Shortest interatomic distance among crystals that contain mercury

Among 13 crystals that contain mercury, one with a shortest interatomic distance of 2.841 Å, within 0.040 Å, was sought. Candidates were calculated one after another with PBEsol, using the unnamed plane-wave code.

The candidates are listed below with their known mean atomic mass.

| candidate | structure | mean atomic mass (u) |
|---|---|---|
| HgSb2O6 | P-31m | 60 |
| Hg4Pt | Im-3m | 199 |
| HgTe | zinc blende | 164 |
| RbHgI3 | cubic perovskite | 133 |
| HgI2 | 2H-MoS2 type | 151 |
| HgSe | zinc blende | 140 |
| TiHgO3 | R-3c | 59 |
| In2HgTe4 | I-4 | 134 |
| HgO | P3_121 | 108 |
| SrHg | CsCl type | 144 |
| RbHgF3 | cubic perovskite | 69 |
| HgS | zinc blende | 116 |
| HgS | P3_221 | 116 |

For crystals that contain mercury, earlier results indicated that the shortest interatomic distance was mostly larger where the mean atomic mass was higher. This rule guided the search.

The search began with HgS (P3_221), which gave 2.386 Å. A candidate with a higher mean atomic mass was needed because the result was too low. HgTe, with 164 u, gave 2.819 Å. The crystal therefore met the requirement, and the search stopped here.